Among 10 crystals that contain lithium, we look for one with a longitudinal speed of sound of 6.66 km/s, within 0.10 km/s, calculating each candidate separately with WC in SIESTA 5.4.2.

For each candidate, the mean nearest-neighbour distance is already available from earlier calculations.

| candidate | mean nearest-neighbour distance (Å) |
|---|---|
| Li2S (P6_3/mmc) | 2.4894 |
| Li2Ag (P6/mmm) | 2.6275 |
| BaLi2Se2 (I4/mmm) | 2.7429 |
| Li4AsH (I4_1/a) | 1.9688 |
| Li2NbF6 (P-31m) | 1.9973 |
| LiPd (CsCl type) | 2.5509 |
| Li2Zn (P6/mmm) | 2.5429 |
| CsLi3S2 (P-3m1) | 2.5025 |
| Li2HfF6 (P-31m) | 2.0094 |
| LiNbO3 (R3c) | 1.9287 |

Earlier results indicate that, for crystals that contain lithium, the longitudinal speed of sound is mostly lower where the mean nearest-neighbour distance is larger. The choice of candidates follows this pattern.

1. The first candidate is Li2Ag, and its longitudinal speed of sound comes out as 3.85 km/s.
2. Since the value is too low, we turn to LiNbO3, with a smaller mean nearest-neighbour distance of 1.9287 Å. The result is 6.64 km/s.

This is the crystal that was sought, and no further candidates need to be checked.